My question here is which of 11 crystals of three elements reaches a volume per atom of 17.7 Å³, with a tolerance of 0.3 Å³. I answered it by calculating candidates one after another with PBEsol in the unnamed code. For each candidate the mean atomic mass is already known. It is listed in the following table.

```
candidate,mean atomic mass (u)
AlNiAg (I4mm),65
Co3TeO6 (R3),40
Cu2AgSn (Amm2),88
HfTi2C3 (I4/mmm),52
Nb2Cu3O8 (P-1),39
Ta8Nb2B5 (C2/m),112
In2CuAu3 (P4mm),147
ZnIn2Ni (P-3m1),88
Si2GeO6 (C222),25
VAlC2 (R-3m),25
TiGeO4 (I-4m2),31
```

To choose among the candidates, I rely on a trend seen in earlier results for crystals of three elements: where the mean atomic mass is higher, the volume per atom is mostly larger as well.

For AlNiAg, the first candidate, I obtain 13.6 Å³. The result is below the target. Moving to a higher mean atomic mass, I took Cu2AgSn, at 88 u, which gives 15.4 Å³. The straight line through the previous two points meets the target at a mean atomic mass near 117 u. I chose Ta8Nb2B5, at 112 u, as the nearest remaining candidate and found 14.3 Å³. Against the tendency I had assumed, Ta8Nb2B5 moves the value away from the target. This shows that the mean atomic mass does not determine everything. The search continues. As the value is too low, I went on to In2CuAu3, whose mean atomic mass of 147 u is higher. The calculation gives 17.7 Å³. With this, I have found the crystal sought. The search took four runs.